Using Quantum ESPRESSO and PBEsol, we search for the biaxial strain in the (0001) plane at which AlInP2 (P3m1) reaches an elastic constant C33 of 147.3 GPa within 1.0 GPa. Calculations are available only at the following settings: -1.6, -0.8, 0, +0.8 and +1.6 %.

A first calculation at 0 % returns 153.0 GPa. So far the value is above the target. A second point at -1.6 % gives 164.6 GPa.

Next, a straight line through the two latest points suggests about +0.79 %. The nearest available choice, +0.8 %, yields 147.8 GPa. Since this result is within the tolerance of the target, no further run is needed.